The aim is to find the biaxial strain in the (0001) plane at which the density of TaWS4 (P-6m2) reaches 6.94 g/cm³, within 0.03 g/cm³. Calculations with rev-vdW-DF2 in Quantum ESPRESSO answer this. The calculations are available only at the following settings: -1.5, 0, +1.5 and +3 %.

The initial setting is 0 %. It gives 7.30 g/cm³. The value obtained so far was too high. It is known that stretching a crystal usually lowers its density. The next run therefore used +1.5 %, on the side this points to. It gave 7.12 g/cm³. The last two runs suggest, by a linear estimate, a setting of about +3.0 %. The closest available one is +3 %. It gives 6.94 g/cm³. This value is within the tolerance. The search ends after three runs.

For reference, the following table gathers the runs in their original order.

```
strain (%)  density (g/cm³)
0                      7.30
1.5                    7.12
3                      6.94
```